Among 12 crystals of space group R32, we look for one with a longitudinal speed of sound of 5.19 km/s, within 0.10 km/s. Each candidate is calculated in turn, using MACE-MPA-0 in MACE 0.3.16.

Earlier calculations give the following values of mean nearest-neighbour distance for the candidates.

```
candidate  mean nearest-neighbour distance (Å)
Pd3Se2                                    2.55
AlGaS3                                    2.41
AlGaSe3                                   2.55
PtRh2                                     2.72
Ta3C2N                                    2.25
ZrCdO3                                    2.15
ScFeO3                                    2.04
AlGaO3                                    1.91
Ni5Sn                                     2.54
SrSc2B2O7                                 1.61
Sc3BiO6                                   2.12
TaMo2N3                                   2.18
```

Earlier results for crystals of space group R32 show that those with a larger mean nearest-neighbour distance mostly have a lower longitudinal speed of sound. This guides the choice of the next candidate.

The first candidate is ScFeO3, with a longitudinal speed of sound of 7.80 km/s. To bring the value down, we pick Pd3Se2, whose mean nearest-neighbour distance of 2.55 Å is larger. This yields 3.32 km/s. A straight line through the last two results puts the target at a mean nearest-neighbour distance of about 2.34 Å. Of the candidates left, AlGaS3 comes nearest (2.41 Å), and it gives 6.22 km/s. A linear estimate based on the last two results suggests a mean nearest-neighbour distance of about 2.46 Å. We therefore calculate Ni5Sn, whose mean nearest-neighbour distance of 2.54 Å is the nearest remaining, and find 5.22 km/s. So this crystal is the answer, matching 5.19 km/s closely enough.